Among 9 crystals of space group P6_3mc, I searched for one whose band gap is 0.77 eV to within 0.07 eV. Each candidate was calculated separately with LDA in CP2K. I took the structures from an earlier relaxation at the PBE level.

Below, each candidate is shown with its mean atomic mass, known in advance.

```
candidate	mean atomic mass (u)
ScGa2N3	37.74
CdS	72.23
PbS	119.63
Ga2InN3	49.38
La4MnS6O	68.24
MoN	54.98
Sc3GaN4	32.58
ZnS	48.72
AlGa2N3	34.74
```

Earlier results for crystals of space group P6_3mc link the two properties: a higher mean atomic mass mostly means a smaller band gap. I pick the candidate accordingly. Starting candidate: AlGa2N3, result 2.30 eV. The result is above the target. Next came CdS, with a higher mean atomic mass of 72.23 u, which gave 0.73 eV. This crystal is the one I was looking for.